## A crystal with the wanted minimum direct gap among crystals of three elements

Question: which of 14 crystals of three elements has a minimum direct gap of 3.5 eV, within 0.2 eV? The minimum direct gap is calculated for one candidate at a time, with revPBE+D3(BJ) in Quantum ESPRESSO 7.5. All calculations start from structures relaxed with PBEsol.

Listed below is the mean atomic mass of every candidate, known in advance.

```
candidate,structure,mean atomic mass (u)
SiGeO4,P2_1/c,27
AlPO4,P2_1,20
Si2GeN4,P2_1/m,26
AlIn5N6,Cm,57
Ga6AsP5,P3m1,54
CuAgS,Cmcm,68
CsSbF6,R-3,46
CaZnO2,P3m1,34
Ba2HgO3,C2/c,87
Si3SnO8,Cmmm,28
Zn4SnS6,Cc,52
AlGa2As3,I-4m2,65
Al2SbP,R3m,52
Zn2SeS,Cm,60
```

Guide for the choice: in earlier results for crystals of three elements, a higher mean atomic mass mostly comes with a smaller minimum direct gap.

Starting with Ba2HgO3, the minimum direct gap comes out at 1.4 eV. The result lies below the target. The next candidate therefore has a lower mean atomic mass: AlGa2As3, at 65 u, which gives 0.9 eV. The result for AlGa2As3 moved away from the target, against the rule of thumb. So the mean atomic mass is not all that counts. To bring the value up, CaZnO2 is chosen (mean atomic mass 34 u, lower). Result: 2.5 eV. The result is below target. Next comes Si2GeN4, whose mean atomic mass is lower at 26 u, and it gives 3.9 eV. Linear estimate: target at a mean atomic mass near 28 u. Of the remaining candidates, Si3SnO8 at 28 u comes closest. Result: 3.5 eV. That matches. Search done after five runs.